Using PET-OMat-S in UPET, we search for the strain along [111] under uniaxial stress at which the uniaxial stress of MnFe2Si (Heusler) lies within 0.80 GPa of -8.82 GPa. Runs are available only at -2, -1, +1 and +2 %, and no intermediate settings may be used.

We begin at +1 % and obtain 3.87 GPa.

So far the value is too high. Since more stretching needs more tensile stress, the next setting should lie on the side that corrects this, and we therefore try -2 %, which gives -9.25 GPa. The result is within the tolerance of the target, so we stop here, having made two runs.